The target is a density of 6.9 g/cm³, within 0.1 g/cm³, among 12 crystals that contain gallium. We evaluate the candidates singly with HSE06 in VASP 6.6.1. For every candidate, we know the mean atomic mass in advance, as the table shows.

| candidate | mean atomic mass (u) |
|---|---|
| AlGaAu2Se4 (I-4) | 100.82 |
| Al3GaO6 (R3) | 24.67 |
| GaInCdSiAs4 (I-4) | 78.09 |
| GaCdAsSe (R3m) | 84.01 |
| AlGa2InP4 (Amm2) | 50.64 |
| AlGaCu2Te4 (Pc) | 91.77 |
| AlGa3In6P10 (C2) | 61.74 |
| AlGa3Sb3P (R3m) | 79.05 |
| GaAlN2 (P3m1) | 31.18 |
| Sc5GaN6 (C2/m) | 31.55 |
| Ga3In2As5 (Imm2) | 81.34 |
| Ga4SbAs3 (P-43m) | 78.18 |

The search draws on earlier results for crystals that contain gallium, in which the density is mostly higher where the mean atomic mass is higher.

The search starts with Ga4SbAs3 and yields 5.3 g/cm³. The result falls short of the target. We therefore pick AlGaAu2Se4, whose mean atomic mass is higher at 100.82 u, and obtain 6.9 g/cm³. The search therefore ends with this crystal after two runs.